The band gap of crystals of space group P2_12_12_1 and a search for a target value

Here the question is which of 9 crystals of space group P2_12_12_1 has a band gap of 3.736 eV, within 0.200 eV. To answer it, I calculate the band gap with PBEsol in GPAW, one crystal at a time.

Earlier calculations give the formation energy of each candidate, listed in the table below.

| candidate | formation energy (eV/atom) |
|---|---|
| PdSeS | -0.2940 |
| LaAgSe2 | -1.2353 |
| LuAgSe2 | -1.1353 |
| Ag2Se | -0.0443 |
| SnF2 | -2.2383 |
| GeF2 | -2.0729 |
| BaSiO3 | -2.9795 |
| PbF2 | -2.2726 |
| BaGeO3 | -2.3124 |

Earlier results on crystals of space group P2_12_12_1 link a higher formation energy to a smaller band gap in most cases, and I rely on that when picking candidates.

My first calculation is for PbF2, and it gives 4.087 eV. That is too high, so I turn to a crystal with a higher formation energy: GeF2, whose formation energy is -2.0729 eV/atom. It gives 3.831 eV. This crystal meets the requirement, so no further candidates need to be checked.